Among 15 crystals of two elements, I looked for one with a density of states near the Fermi level of 0.663 states/eV per atom to within 0.020 states/eV per atom, running revPBE+D3(BJ) in CP2K 2026.2 on one candidate after the other.

The table lists the volume per atom for each candidate, as obtained in earlier calculations.

```
candidate,structure,volume per atom (Å³)
CaBi2,Cmcm,29.4
LaHg2,P6/mmm,25.3
ZnAg,CsCl type,14.9
LaGa2,P6/mmm,23.1
ZnAg,P4/mmm,14.9
LaCu2,P6/mmm,19.7
InAg3,Cu3Au type,17.5
TeSe,zinc blende,36.6
Ag3Au,Cu3Au type,16.4
SnO,P4/nmm,17.6
InSb,Pmmn,27.3
AlP,rock salt,15.2
LaTe,rock salt,32.5
AlSb,rock salt,22.4
MgB2,P6/mmm,9.2
```

The choice follows a trend seen in earlier results for crystals of two elements: those with a larger volume per atom mostly have a higher density of states near the Fermi level as well.

1. The search begins with TeSe, which gives 0.976 states/eV per atom.
2. That is too high, so the next pick has a smaller volume per atom: LaHg2, with 25.3 Å³. It gives 0.670 states/eV per atom.

That result is within the tolerance of the target, so this is the crystal the search was after.